Finding the strain along [001] under uniaxial stress at which Ni6SiGe (P4/mmm) reaches a target transverse strain

Problem: for Ni6SiGe (P4/mmm), which strain along [001] under uniaxial stress brings the transverse strain to -0.331 % within 0.070 %? Each trial is a PET-OMat-S calculation in UPET 0.3.1. We may compute the crystal at -2, -1, +1 and +2 % and at no other setting.

We begin at -1 % and obtain 0.350 %. With the value too high and given that a crystal that is stretched in one direction usually shrinks across it, the search moves to +1 %. Result: -0.338 %.

The result meets the target -0.331 % within the tolerance, so no further run is needed. By interpolating between runs, the value -0.331 % itself falls at about +0.98 %.